Which of 10 crystals of two elements has a longitudinal speed of sound of 6.14 km/s, within 0.10 km/s? The longitudinal speed of sound is calculated for one candidate at a time with PET-OMat-S in UPET.

For all candidates, the mean atomic mass is known beforehand:

| candidate | mean atomic mass (u) |
|---|---|
| RuB2 (Fddd) | 40.90 |
| Mn3Pd (P-6m2) | 67.81 |
| MnCo3 (Pmmm) | 57.93 |
| Ta2Ni (I4/mcm) | 140.20 |
| NiSi2 (fluorite) | 38.29 |
| NiAg2 (Immm) | 91.48 |
| TaTe4 (P4/mcc) | 138.27 |
| Y2O3 (P-4m2) | 45.16 |
| Bi3Sb (Pm) | 187.17 |
| Fe3Sb (Cu3Au type) | 72.32 |

Trend from earlier results, limited to crystals of two elements: higher mean atomic mass, mostly lower longitudinal speed of sound. Candidates are picked accordingly.

Run 1 is NiSi2. Its longitudinal speed of sound is 6.37 km/s. Too high. The next choice is Y2O3, whose mean atomic mass is higher at 45.16 u. It yields 6.26 km/s. The value is above the target, so Mn3Pd comes next. Its mean atomic mass, 67.81 u, is higher, and its result is 3.89 km/s. The value is below the target, so MnCo3 comes next. Its mean atomic mass, 57.93 u, is lower, and its result is 5.40 km/s. Outcome: none. Interval for the mean atomic mass, from the results and the search rule: 45.16 u to 57.93 u. Untried candidates in that interval: none. Closest result: Y2O3, 6.26 km/s.